# Screening crystals that contain oxygen for a target band gap

Runs with r2SCAN+D4 in VASP are made on 12 crystals that contain oxygen, one candidate at a time, to find one with a band gap of 4.503 eV to within 0.200 eV. The geometries used here come from an earlier relaxation with r2SCAN. Known values of mean atomic mass for all candidates:

| candidate | mean atomic mass (u) |
|---|---|
| BaCu2O2 (I4_1/amd) | 59 |
| LaCO (C2/m) | 56 |
| MgSb2O6 (P4_2/mnm) | 40 |
| Mg3Zn4CdO8 (Pm) | 36 |
| Au2O3 (Fdd2) | 88 |
| SrMgO2 (Pnma) | 36 |
| MgCdS2O8 (Amm2) | 27 |
| MgSO4 (Cmcm) | 20 |
| KGaTeO (Pmm2) | 63 |
| KGaSeO (Pmm2) | 51 |
| Ba2Bi2O5 (P2_1/c) | 86 |
| GaCdCuO3 (P3m1) | 49 |

The choice is steered by earlier results for crystals that contain oxygen, in which mean atomic mass and band gap mostly move in opposite directions, a higher mean atomic mass going with a smaller band gap.

A first run on BaCu2O2 returns a band gap of 1.653 eV. As the result is below the target, the next candidate should have a lower mean atomic mass. MgCdS2O8, at 27 u, comes out at 4.586 eV. This crystal is the one sought, and the search ends.